Among 14 crystals of space group Cm, a crystal is sought whose minimum optical phonon frequency equals 92.99 cm⁻¹ to within 3.00 cm⁻¹. Candidates are calculated one after the other with SevenNet-l3i5 in SevenNet 0.13.0.

Values of the bulk modulus, known from earlier calculations, are tabulated below for all candidates.

```
candidate    bulk modulus (GPa)
YAlGa4N6                    154
Zn3CdO4                     119
Y3Sc2InN6                   164
Al5CuPt                     113
Sc3Zn2GaO8                  153
Sc2ZrSiO7                   115
TaNb2CO2                    197
AlGaIn3P3N2                  84
Ga7SbAs2P4                   64
In7SbAs2P4                   50
Ga2Pd3Sn2                    85
W2MoSi5Ge                   211
Al3In2CuO8                  147
Zr2Si2SO7                   105
```

For crystals of space group Cm, earlier results indicate that the minimum optical phonon frequency is mostly higher where the bulk modulus is higher. The choice of the next candidate follows this.

Starting with Al3In2CuO8, the calculation gives a minimum optical phonon frequency of 55.50 cm⁻¹. This is too low, so a crystal with a higher bulk modulus is taken next: W2MoSi5Ge, whose bulk modulus is 211 GPa. It gives 93.30 cm⁻¹. The result matches the target of 92.99 cm⁻¹, so this is the crystal that was looked for.